**Selecting among crystals of space group Cm by formation energy**

The goal is a formation energy of -1.7005 eV/atom, within 0.0800 eV/atom, and the candidates are 9 crystals of space group Cm. Calculations with vdW-DF-cx in SIESTA 5.4.2 are done for one candidate at a time.

From earlier calculations, the volume per atom is already known for each candidate. The values are as follows.

```
candidate     volume per atom (Å³)
GaInO3                       12.23
TaVWP3                       14.55
BaSr2CdFe2O6                 14.54
Ge2Pb2Se7S                   24.36
MgZnO2                       12.05
GeSnTe2                      29.89
BiSb3Te4Se2                  31.59
In6Sb3As2P                   31.72
GaSb3Te4Se2                  29.82
```

Since earlier results for crystals of space group Cm mostly pair a larger volume per atom with a higher formation energy, the volume per atom of each candidate serves as a guide to its formation energy.

The first candidate is Ge2Pb2Se7S, and its formation energy comes out at -0.2439 eV/atom.

This is too high, so the next candidate has a smaller volume per atom: MgZnO2, whose volume per atom is 12.05 Å³. It gives -2.3080 eV/atom.

A straight line through the last two results puts the target at a volume per atom of about 15.67 Å³. Of the candidates left, TaVWP3 comes nearest, at 14.55 Å³, and it gives -0.7619 eV/atom.

From the last two results, a straight line reaches the target at a volume per atom of roughly 13.03 Å³. The remaining candidate closest to this is GaInO3, at 12.23 Å³, and it gives -1.7500 eV/atom.

This crystal meets the requirement, and the search ends here.